# Searching crystals of space group P-6 for a specified density of states near the Fermi level

Among 8 crystals of space group P-6, one with a density of states near the Fermi level of 0.186 states/eV per atom to within 0.020 states/eV per atom is sought. Candidates are calculated one after another, using r2SCAN in GPAW.

The mean atomic mass of each candidate is already known and is listed below.

| candidate | mean atomic mass (u) |
|---|---|
| Ti6FeTeS | 56 |
| Hf6FeTeS | 143 |
| Ti3Co3Si2Ge | 50 |
| AlPd6BBi | 98 |
| TlPd6BBi | 118 |
| NbMo2N3 | 54 |
| Zr6FeTeS | 85 |
| Pt6Si2Pb | 159 |

The selection relies on a trend seen in earlier results for crystals of space group P-6: a higher mean atomic mass mostly accompanies a lower density of states near the Fermi level.

For the first candidate, AlPd6BBi, the density of states near the Fermi level comes out as 0.291 states/eV per atom. Since the value exceeds the target, the search moves to a higher mean atomic mass and takes Hf6FeTeS (143 u). Its result is 0.605 states/eV per atom. Against the rule of thumb, Hf6FeTeS lies further from the target than the previous candidate. The mean atomic mass is therefore not the only factor, and the search goes on. As the result lies above the target, Pt6Si2Pb is chosen next for its higher mean atomic mass of 159 u. It yields 0.187 states/eV per atom. This meets the target within the tolerance, and the crystal sought is thus identified.